### Locating a crystal with a set substitution energy among point defects in crystals that contain carbon

This report covers a search among 9 point defects in crystals that contain carbon for a substitution energy of -1.281 eV within 0.100 eV. Each candidate is calculated separately with PET-MAD-S 1.6 in UPET 0.3.1. Earlier calculations give the following values of change in volume per atom for the candidates.

```
candidate  crystal structure                                                                 defect  change in volume (%)
Ta3CN2                   R32                                             Bi-doped, cell of 24 atoms                   3.7
Si4SnC5                I-4m2                                              N-doped, cell of 50 atoms                  -0.5
HfSiC2                Cmc2_1  Ga-doped, +1.5% biaxial strain in the (10-10) plane, cell of 32 atoms                   0.5
Ti5WC6                  C2/m                                             Cl-doped, cell of 36 atoms                   3.3
TaC                rock salt                                              S-doped, cell of 54 atoms                   1.9
Ge7SnC4                   Cm                                             Al-doped, cell of 36 atoms                   0.0
Si4GeC                    Cm                                              N-doped, cell of 36 atoms                  -0.2
NbSiC2                   R3m                                             Al-doped, cell of 28 atoms                   1.4
Si3PbC4                 P3m1                                             Ta-doped, cell of 32 atoms                  -2.4
```

Guiding rule, from earlier results for point defects in crystals that contain carbon: the change in volume per atom and the substitution energy mostly rise together, so a larger change in volume per atom points to a higher substitution energy.

Run 1: N-doped Si4GeC, -0.356 eV. Too high. Moving to a smaller change in volume per atom, N-doped Si4SnC5 (-0.5 %) is calculated and yields -1.254 eV. That matches the target of -1.281 eV, so this crystal is the one sought. The search is complete after two runs.